The task in this entry is to find the strain along [100] under uniaxial stress at which the volume per atom of AlB2PN2 (I-4m2) comes to 9.07 Å³, with a tolerance of 0.01 Å³. I use PBEsol in Quantum ESPRESSO. Only the settings -3.6, -2.4, -1.2 and 0 % are open to calculation.

A first calculation at -2.4 % yields 9.15 Å³.

The value so far is too high. Since stretching a crystal usually gives it more volume, I move to -3.6 %, which gives 9.07 Å³.

This meets the target of 9.07 Å³ within the tolerance, so no further run is needed.